The aim is to find the biaxial strain in the (0001) plane at which the mean nearest-neighbour distance of CdCl2 (R-3m) reaches 2.6804 Å, within 0.0010 Å. This is determined from revPBE+D3(BJ) calculations in CP2K 2026.2. Results can be obtained for 0, +1, +2 and +3 %, and for no setting in between or beyond.

The first run, at 0 %, gives 2.6567 Å.
The value so far is too low. Since stretching a crystal usually moves its atoms apart, the next setting is +2 %, which gives 2.6725 Å.
The last two runs define a straight line that meets the target at about +3.0 %. Running at the nearest available setting, +3 %, gives 2.6809 Å.
With this result the target of 2.6804 Å is met within the tolerance, after three runs in total.